We have 12 crystals of four elements to choose from. We want one with a minimum direct gap of 1.81 eV, give or take 0.09 eV. Each candidate is calculated in turn with PBE in VASP 6.6.1. From earlier calculations, each candidate has a known mean nearest-neighbour distance. The table collects them.

| candidate | structure | mean nearest-neighbour distance (Å) |
|---|---|---|
| NaLiTa2S6 | R3 | 2.397 |
| Na2BiSbO4 | C2 | 2.143 |
| Zn6BeCdS8 | P-42m | 2.302 |
| K2NaGaP2 | Ibam | 2.804 |
| CdPbTeSe | R3m | 3.007 |
| Al4GaBN6 | P3m1 | 1.821 |
| LiPC2O6 | R32 | 1.474 |
| La2BeP2Te | P-6m2 | 2.524 |
| Al3Ga2As2P3 | Imm2 | 2.402 |
| CuAgHgI4 | P222 | 2.703 |
| SiSnCO6 | P2 | 1.531 |
| Ba2Sc3Au3O8 | R32 | 2.104 |

Earlier results for crystals of four elements link the two properties the opposite way: a larger mean nearest-neighbour distance mostly comes with a smaller minimum direct gap. This holds for crystals of four elements, and we use it to guide the choice.

Our first calculation is for K2NaGaP2. It gives 1.31 eV.

The result is too low. We move to a smaller mean nearest-neighbour distance and take La2BeP2Te (2.524 Å). It gives 1.75 eV.

The search is over after two runs: this crystal is the one we were looking for.